The density of states near the Fermi level of CuO (P4_2/mmc) is to reach 0.58 states/eV per atom within 0.01 states/eV per atom. The share of O replaced by N needed is found by calculations with PBE in VASP. The available settings are limited to 0, 6.25, 12.5 and 25 %.

First run at 12.5 % gives 0.52 states/eV per atom.

Too low, direction unknown from one run. Second run at 6.25 % gives 0.55 states/eV per atom.

A straight line through the last two results points to about 0.0 %. The nearest setting, 0 %, gives 0.58 states/eV per atom.

The search is complete after three runs, as this result lies within tolerance.